Finding the strain along [010] under uniaxial stress that gives Sc2In2P3F3 (C2) a chosen mean nearest-neighbour distance

Using VASP with r2SCAN, we search for the strain along [010] under uniaxial stress giving Sc2In2P3F3 (C2) a mean nearest-neighbour distance of 2.2613 Å, within 0.0004 Å. Only the settings -3, -1.5, 0, +1.5 and +3 % are available for runs.

The first run, at 0 %, gives 2.2647 Å. It is known that stretching a crystal usually moves its atoms apart. As the current value is too high, the search moves to -1.5 % and obtains 2.2628 Å. A straight line through the last two runs reaches the target at about -2.7 %. The nearest available setting is -3 %, which gives 2.2612 Å. The target of 2.2613 Å is thus met within the tolerance after three runs.

The following table gives each run in turn, from first to last.

\begin{tabular}{lr}
\hline
strain (\%) & mean nearest-neighbour distance (Å) \\
\hline
0 & 2.2647 \\
-1.5 & 2.2628 \\
-3 & 2.2612 \\
\hline
\end{tabular}